### Search among films with (001) faces that contain palladium for a crystal with a set density of states near the Fermi level

The question addressed is which of 10 films with (001) faces that contain palladium has a density of states near the Fermi level of 1.099 states/eV per atom, within 0.030 states/eV per atom. The density of states near the Fermi level is calculated one candidate at a time with PBEsol in the unnamed code. For each candidate, the mean nearest-neighbour distance has been determined in earlier calculations. These values are collected in the table below.

| candidate | crystal structure | film | mean nearest-neighbour distance (Å) |
|---|---|---|---|
| Ni4PdSi5(001) | – | 14 Å, Pd at the surface | 2.274 |
| V4Pd5(001) | I4/mmm | 7.4 Å | 2.509 |
| Pd4S(001) | P-42_1c | 8.3 Å | 2.282 |
| AlPd8(001) | – | 8 Å, Al at the surface | 2.633 |
| Mn4Fe9Pd2(001) | – | 13 Å, Pd at the surface | 2.414 |
| PdSi(001) | Pnma | 12.2 Å | 2.418 |
| Ti2PdSi2Ge(001) | – | 9 Å, Pd at the surface | 2.541 |
| V8Pd5Pt5(001) | – | 7 Å, Pt at the surface | 2.523 |
| PdSe2(001) | Pa-3 | 12.7 Å | 2.459 |
| AlInPd16(001) | – | 8 Å, In at the surface | 2.686 |

For films with (001) faces that contain palladium, it is known from earlier results that a larger mean nearest-neighbour distance mostly goes with a higher density of states near the Fermi level. Candidates are chosen with this in mind. A first calculation was made for PdSi(001), giving 0.400 states/eV per atom. To bring the result up, a candidate with a larger mean nearest-neighbour distance is needed. The next calculation is for AlInPd16(001), with a mean nearest-neighbour distance of 2.686 Å, and gives 1.213 states/eV per atom. The linear estimate based on the last two results is a mean nearest-neighbour distance of about 2.648 Å. Since AlPd8(001), with 2.633 Å, comes nearest among the remaining candidates, it was chosen, and 1.183 states/eV per atom was found. Drawing a straight line through the last two results gives a mean nearest-neighbour distance of about 2.485 Å for the target. Among those left, V4Pd5(001) (2.509 Å) is nearest, and it yielded 1.102 states/eV per atom. Since this crystal meets the target, it is taken as the result of the search, which required four runs.